## Finding the strain along [0001] under uniaxial stress that gives FeNi (R-3m) the wanted transverse strain

We look for the strain along [0001] under uniaxial stress that gives FeNi (R-3m) a transverse strain of -0.21 %, within 0.02 %. Each run is a PBEsol calculation in VASP. Only the settings -1, -0.5, +0.5 and +1 % can be used for the runs.

First we calculate at -1 %. This gives 0.22 %. With +0.5 % we get -0.10 %. We chose this setting because the last value was too high and a crystal that is stretched in one direction usually shrinks across it. A linear estimate from the last two runs gives about +1.02 %. The nearest setting available is +1 %. There we get -0.20 %. This lies within the tolerance. The search took three runs.